Target mean nearest-neighbour distance of GaInO3 (R-3): scan over biaxial strain in the (0001) plane

The question was at which biaxial strain in the (0001) plane the mean nearest-neighbour distance of GaInO3 (R-3) would come to 1.999 Å, with a tolerance of 0.001 Å. Calculations with PBEsol in VASP 6.6.1 were used to answer it. Only the settings -0.5, 0, +0.5 and +1 % were accessible to the calculations.

At 0 %, the first calculation gave 1.988 Å. Because stretching a crystal usually moves its atoms apart, a value that was too low pointed towards +1 %. The run at +1 % gave 1.999 Å. This was close enough to the target, and we stopped the search at that point.